### Finding the thickness of a film with (111) faces at which Zr (fcc) reaches a target density of states near the Fermi level

The task is to bring the density of states near the Fermi level of Zr (fcc) to 1.689 states/eV per atom, within 0.030 states/eV per atom, by changing the thickness of a film with (111) faces. Each run is a PBEsol calculation in VASP. Only a fixed set of settings can be used. These are 5.1, 7.7, 10.3 and 12.9 Å.

The first setting is 5.1 Å. It gives 1.913 states/eV per atom. The first setting lies at the end of the range. Its value is too high. So the search continues on the one side that is left, with 10.3 Å. This gives 1.586 states/eV per atom. The runs at 5.1 Å and 10.3 Å bracket the target. The next run is at 7.7 Å, in between. The result is 1.697 states/eV per atom. This meets the target. The search is over after three runs.